### Finding the share of Cd replaced by Zn that gives CdO (rock salt) a target Debye temperature

Using the unnamed code at the r2SCAN level, we search for the share of Cd replaced by Zn that brings the Debye temperature of CdO (rock salt) to 512 K within 7 K. We considered exclusively the values 0, 25, 50, 75 and 100 %.

A first calculation at 0 % returns 363 K. With the first run at an extreme setting falling short of the target, the search continues only toward the remaining side. At 25 %, the value is 388 K. Further along, at 50 %, the result is 418 K. Since the previous step did not go far enough, 75 % is tried and returns 459 K. Still short of the target after a step in the right direction, the search continues at 100 %, yielding 512 K. The result agrees with the target of 512 K within the tolerance, and the search is complete.

Below, the runs appear in the order in which they were made.

```
share replaced (%)	elastic Debye temperature (K)
0	363
25	388
50	418
75	459
100	512
```